## Search over strain along [100] under uniaxial stress for a target mean nearest-neighbour distance in CsPbIBr2 (Amm2)

For CsPbIBr2 (Amm2), we searched for the strain along [100] under uniaxial stress at which the mean nearest-neighbour distance equals 3.1041 Å to within 0.0005 Å, using PET-OMAD-S+D3(BJ) as implemented in UPET 0.3.1. The setting can take only the values -1.5, 0, +1.5 and +3 %, and no other values were available for the calculations.

We started at 0 %, which gives 3.1003 Å. Our value is too low. We know that stretching a crystal usually moves its atoms apart, so the next setting to try is +3 %, and it yields 3.1058 Å. A straight line through the last two runs reaches the target at about +2.1 %. The nearest available setting is +1.5 %, which gives 3.1038 Å. This value is close enough to the target of 3.1041 Å, and no further runs are needed.

Each run mentioned in the text appears in the table below, arranged in the order of calculation.

```
strain (%)  mean nearest-neighbour distance (Å)
0                                        3.1003
3                                        3.1058
1.5                                      3.1038
```